For BP (zinc blende), we look for the strain along [001] under uniaxial stress at which the mean nearest-neighbour distance comes to 1.978 Å within 0.001 Å. All runs use optB88-vdW and are done in SIESTA 5.4.2. Runs can be done at -2.4, -1.6, -0.8 and 0 %, but not at any setting in between or beyond.

The search begins at 0 %, with a result of 1.985 Å. Physics helps here: stretching a crystal usually moves its atoms apart. As the current value is too high, we move to -1.6 %. The result is 1.978 Å. That falls close enough to 1.978 Å, and the search is done.